Required share of Na replaced by Ag for a target mean nearest-neighbour distance in NaLiSe (half-Heusler)

For NaLiSe (half-Heusler), which share of Na replaced by Ag gives a mean nearest-neighbour distance of 2.81 Å within 0.01 Å? Calculations with PBE in GPAW answer this. Results can be obtained only for 0, 25, 50, 75 and 100 %.

At 100 %, the first calculation gives 2.71 Å. The first run used a setting at the end of the range. Its result was too low. Only settings on one side remain. The next run uses 50 %. It gives 2.75 Å.

The last step went the right way but not far enough. Next is 0 %, further on. It gives 2.81 Å. The target was 2.81 Å. This result is within the tolerance, so the search stops.

The table gives every run described above, in order of execution.

| share replaced (%) | mean nearest-neighbour distance (Å) |
|---|---|
| 100 | 2.71 |
| 50 | 2.75 |
| 0 | 2.81 |